# Band gap of Ga2AsP (P-4m2) as a function of biaxial strain in the (001) plane

The task is to find the biaxial strain in the (001) plane at which the band gap of Ga2AsP (P-4m2) reaches 1.55 eV, within 0.02 eV. G0W0@LDA calculations in ABINIT 10.8.3 provide the answer. We relax all structures with PBEsol before these calculations. We can run calculations only at -4.5, -3, -1.5 and 0 %.

We start at -3 % and obtain 1.40 eV. That is too low, and one run does not show which way to go, so the second run uses -1.5 %. It gives 1.55 eV. That result meets the tolerance, and the search ends after two runs.